### Films that contain zinc screened by density of states near the Fermi level

Here the question is which of 14 films that contain zinc reaches a density of states near the Fermi level of 1.28 states/eV per atom, give or take 0.04 states/eV per atom. The density of states near the Fermi level is computed for one candidate at a time, with PBEsol in GPAW 26.7.0. The following table collects the mean nearest-neighbour distance of the candidates, as obtained in earlier calculations.

```
candidate        crystal structure                     film  mean nearest-neighbour distance (Å)
Ti2ZnAl(110)                     –   9 Å, Al at the surface                                 2.70
ZnAlPd(110)                      –   8 Å, Zn at the surface                                 2.49
V2ZnAl(110)                 P4/mmm                    7.3 Å                                 2.54
MgZnPb2(100)                     –  11 Å, Zn at the surface                                 3.06
ZrTiZn(001)                      –  11 Å, Zr at the surface                                 2.77
MnZnO2(11-20)                P-6m2                    3.6 Å                                 1.96
Sc2ZnAl(110)               Heusler                    4.7 Å                                 2.83
ZnSnTeC(11-20)                 R3m                    5.6 Å                                 2.12
Zr2Hf2ZnCd(110)                  –   9 Å, Cd at the surface                                 2.82
ZnAl4Ni(100)                  I422                    6.0 Å                                 2.40
Hf4ZnAu(100)                  C2/m                   11.4 Å                                 2.86
ZnAg2(0001)                      –   7 Å, Ag at the surface                                 2.61
Zn2Ga4Au3(111)                   –  10 Å, Zn at the surface                                 2.58
Zr4Zn2PdPt(110)                  –  10 Å, Pt at the surface                                 2.79
```

Earlier results for films that contain zinc show that those with a larger mean nearest-neighbour distance mostly have a higher density of states near the Fermi level, and we use this to guide the choice.

Starting with Ti2ZnAl(110), we obtain 0.97 states/eV per atom.

The value is too low. Hf4ZnAu(100), whose mean nearest-neighbour distance is larger at 2.86 Å, comes next and gives 1.43 states/eV per atom.

We next take Zr2Hf2ZnCd(110), whose mean nearest-neighbour distance of 2.82 Å is closest to the linear estimate of 2.81 Å from the last two results. It gives 0.93 states/eV per atom.

Since the result is below the target, the next candidate should have a larger mean nearest-neighbour distance. We choose Sc2ZnAl(110) (2.83 Å), which gives 1.26 states/eV per atom.

The result is within the tolerance, so this is the crystal we were looking for.